### Locating a chosen elastic constant C33 within crystals of space group P6_222

Among 8 crystals of space group P6_222, I searched for one whose elastic constant C33 equals 443.95 GPa to within 8.00 GPa, using r2SCAN calculations in the unnamed plane-wave code, one candidate at a time.

From earlier calculations, I have the following values of formation energy for the candidates.

<table>
<tr><th>candidate</th><th>formation energy (eV/atom)</th></tr>
<tr><td>MoSn2</td><td>0.22</td></tr>
<tr><td>WGe2</td><td>0.22</td></tr>
<tr><td>NbSi2</td><td>-0.54</td></tr>
<tr><td>MoPb2</td><td>0.70</td></tr>
<tr><td>WSi2</td><td>-0.24</td></tr>
<tr><td>NbGe2</td><td>-0.33</td></tr>
<tr><td>MoSi2</td><td>-0.44</td></tr>
<tr><td>VSi2</td><td>-0.47</td></tr>
</table>

I picked the next candidate using a trend seen in earlier results for crystals of space group P6_222, where those with a higher formation energy mostly have a lower elastic constant C33. For the first candidate, NbSi2, the calculation gives 469.37 GPa. Since the result exceeds the target, the next candidate has a higher formation energy. I took MoSi2 (-0.44 eV/atom) and obtained 448.29 GPa. This crystal is therefore the one I was looking for.